**The volume per atom of ThO2 (fluorite) as a function of biaxial strain in the (001) plane**

The aim was to find the biaxial strain in the (001) plane at which ThO2 (fluorite) has a volume per atom of 14.28 Å³, to within 0.04 Å³, using PBEsol calculations in the unnamed plane-wave code. The available runs are restricted to -2, -1, 0, +1 and +2 %, and intermediate settings were not computed.

Starting at +1 %, we obtain 14.50 Å³. So far the result is too high. Because stretching a crystal usually gives it more volume, the search continued with 0 % and obtained 14.30 Å³. That is close enough to the target, 14.28 Å³, and the search stops here after two runs.